The task is to find, among 10 crystals of space group P4/mmm, a crystal whose transverse speed of sound is 2.264 km/s, to within 0.100 km/s. Each candidate is calculated in turn with MACE-MPA-0 in MACE.

Each candidate's volume per atom has been calculated before, and the values are summarised below.

```
candidate   volume per atom (Å³)
CaMgTi2P4                 18.024
CaMgHf2P4                 19.232
Al6RhIr5                  13.610
CaMgZr2P4                 19.660
CaLa2CdAg4                25.683
TiTaC2                    10.674
Fe5CoNiPt                 12.378
Cs2AuSbI6                 45.368
Sc2PI3                    30.434
Ba2TiRuO6                 13.300
```

Since earlier results for crystals of space group P4/mmm show that a larger volume per atom mostly goes with a lower transverse speed of sound, we can use the volume per atom to guide the choice. We begin with CaMgZr2P4. Its transverse speed of sound comes out as 3.718 km/s. This is above the target. A larger volume per atom should help. Sc2PI3 has a volume per atom of 30.434 Å³, and its result is 2.326 km/s. This crystal therefore meets the target, and the search stops after two runs.